Using LDA in CP2K, we look for the share of Si replaced by Ge that brings the lattice parameter c of Si (I4/mmm) to 3.89 Å, within 0.01 Å. We restrict the search to 0, 37.5, 62.5, 87.5 and 100 %, since these are the only settings at which a run is possible.

A first calculation at 87.5 % gives 3.93 Å. The result is above the target. To find the direction, we run at 100 % as well, and obtain 3.95 Å.

We fit a straight line to the last two runs and read off about 62 %. The run at 62.5 %, nearest to that, gives 3.89 Å. With this value inside the tolerance, the search is complete after three runs.